Tuning the Poisson's ratio of SiGe (wurtzite) by share of Si replaced by Sn

This search varies the share of Si replaced by Sn for SiGe (wurtzite). The target is a Poisson's ratio of 0.199, give or take 0.002. The calculations use r2SCAN in the unnamed code. We can run at 0, 33.3, 50, 83.3 and 100 %. No other settings are possible.

We start at 33.3 %. The result is 0.208.

Too high so far. To find the direction, we try 83.3 %. The result is 0.226.

Drawing a straight line through the last two results gives about 8 %. The nearest setting we can use is 0 %. There the value is 0.198.

The tolerance is met, so the search ends. It took three runs in total.

All runs described above are listed here in order.

| share replaced (%) | Poisson's ratio |
|---|---|
| 33.3 | 0.208 |
| 83.3 | 0.226 |
| 0 | 0.198 |